Our task is to find the pressure for which the density of Li5BrCl4 (I4/mmm) comes to 2.72 g/cm³, allowing a deviation of 0.04 g/cm³. The calculations are done with r2SCAN+rVV10 in the unnamed plane-wave code. Keep in mind that the search is limited to the settings 0, 4, 8, 12 and 16 GPa, because runs can only be carried out at these.

The first run, at 0 GPa, gives 2.48 g/cm³. The result so far is too low. Since pressure raises the density, the next setting should lie on the side that corrects this, so we ran 8 GPa, which gave 2.91 g/cm³. Assuming the result changes linearly through the last two runs, the target lies at about 4.5 GPa. Using the nearest possible setting, 4 GPa, we obtain 2.72 g/cm³. This result meets the target within the tolerance, so we stopped the search at this point.